Among 14 crystals that contain antimony, one is sought whose bulk modulus is 31.9 GPa within 2.0 GPa. Calculations with MACE-MPA-0+D3(BJ) in MACE are run on one candidate after another.

For reference, the table below gives the mean nearest-neighbour distance of the candidates, taken from earlier calculations.

```json
[
  {"candidate": "BiSb3Te6", "structure": "Pm", "mean nearest-neighbour distance (Å)": 3.04},
  {"candidate": "InAlSb2", "structure": "P-4m2", "mean nearest-neighbour distance (Å)": 2.70},
  {"candidate": "Al6SbAs3P2", "structure": "Cm", "mean nearest-neighbour distance (Å)": 2.41},
  {"candidate": "Bi3Sb3Te5Se4", "structure": "Cm", "mean nearest-neighbour distance (Å)": 2.96},
  {"candidate": "Sb2Te3", "structure": "Pnma", "mean nearest-neighbour distance (Å)": 2.91},
  {"candidate": "BiSbSe3", "structure": "R3m", "mean nearest-neighbour distance (Å)": 2.86},
  {"candidate": "Ga3In3Sb4AsP", "structure": "Cm", "mean nearest-neighbour distance (Å)": 2.57},
  {"candidate": "Na2BiSbO4", "structure": "C2", "mean nearest-neighbour distance (Å)": 2.15},
  {"candidate": "BiSbI3Cl3", "structure": "P3", "mean nearest-neighbour distance (Å)": 2.76},
  {"candidate": "In3Sb3Te5SeS3", "structure": "Cm", "mean nearest-neighbour distance (Å)": 2.78},
  {"candidate": "InCdSbS", "structure": "R3m", "mean nearest-neighbour distance (Å)": 2.62},
  {"candidate": "Al4SbAs2P", "structure": "P3m1", "mean nearest-neighbour distance (Å)": 2.44},
  {"candidate": "Sb2Te2Se", "structure": "P-1", "mean nearest-neighbour distance (Å)": 2.93},
  {"candidate": "Sb3AsTe5S", "structure": "R3m", "mean nearest-neighbour distance (Å)": 2.92}
]
```

The choice is guided by earlier results for crystals that contain antimony. There, crystals with a larger mean nearest-neighbour distance mostly had a lower bulk modulus.

The first candidate is InAlSb2. Its bulk modulus comes out at 51.6 GPa. The last result sits above the target. Next comes Sb2Te2Se, with its larger mean nearest-neighbour distance of 2.93 Å, and it gives 34.0 GPa. Drawing a straight line through the last two results, the target should lie near a mean nearest-neighbour distance of 2.96 Å. The closest remaining candidate is Bi3Sb3Te5Se4 (2.96 Å), which gave 33.4 GPa. This is the one. No further candidates are needed.